Worked solution: matching the in-plane stress of HgI2 (P4_2/nmc) by choice of biaxial strain in the (001) plane

I want the biaxial strain in the (001) plane at which HgI2 (P4_2/nmc) has an in-plane stress of 0.20 GPa, to within 0.05 GPa. To find it, I run PBE+D3(BJ) calculations in VASP 6.6.1. For the calculations, I am limited to -2.4, -1.2, +1.2 and +2.4 %.

Starting at -1.2 %, I get -0.25 GPa. +2.4 % is the next setting I try, because the value is too low and more stretching needs more tensile stress. It yields 0.42 GPa. A linear estimate from the last two runs puts the target at about +1.2 %. I use the nearest setting, +1.2 %, and obtain 0.22 GPa. This satisfies the tolerance, so no further run is needed.